Calculations with r2SCAN in the unnamed plane-wave code determine which strain along [010] under uniaxial stress brings the density of WAs2 (C2/m) to 10.743 g/cm³, within 0.008 g/cm³. Runs are possible only at the following settings: 0, +1, +2 and +3 %.

The first run, at 0 %, gives 10.857 g/cm³. With the result too high, the search turns to the side indicated by physics: stretching a crystal usually lowers its density. Accordingly, +1 % is run next and returns 10.797 g/cm³. The last two runs define a straight line that meets the target at about +1.9 %. At +2 %, the nearest setting available, the result is 10.740 g/cm³. That lies within the tolerance, so no further run is needed. Total: three runs.